### Selecting a crystal with a set shear modulus from crystals that contain indium

Task: find which of 16 crystals that contain indium has a shear modulus of 75 GPa, within 2 GPa. The shear modulus is calculated for one candidate at a time with SevenNet-l3i5 in SevenNet. Earlier calculations give the formation energy of each candidate:

```
candidate         structure  formation energy (eV/atom)
Zn3Al2GaIn3O12           Cm                       −1.91
In5As4N                  Cm                       −0.10
Mg2Al3InO8             R-3m                       −2.65
ScInO3                   Cm                       −2.48
AlGaIn4Bi4P2           C222                       −0.01
AlGaInN3               P3m1                       −0.54
LiInTe2                R-3m                       −0.53
In3AsPN                P3m1                        0.02
AlGa2In2As5             R3m                       −0.31
AlInFe2Co4           P4/nmm                       −0.20
InBSb2                  R3m                        0.42
GaIn3N4                P3m1                       −0.04
In4As3P                Cmmm                       −0.05
InSb            zinc blende                       −0.11
TaNb3In2Ge4Sb2         I4mm                       −0.16
InCuAgSn             Pmn2_1                        0.06
```

In earlier results on crystals that contain indium, formation energies and shear moduli mostly move in opposite directions, a higher formation energy going with a lower shear modulus. The search relies on this. First, AlInFe2Co4 is calculated. Its shear modulus is 58 GPa. This is too low, so the next candidate has a lower formation energy: AlGaInN3, with −0.54 eV/atom. It gives 74 GPa. With this crystal the target 75 GPa is met, and the search ends after two runs.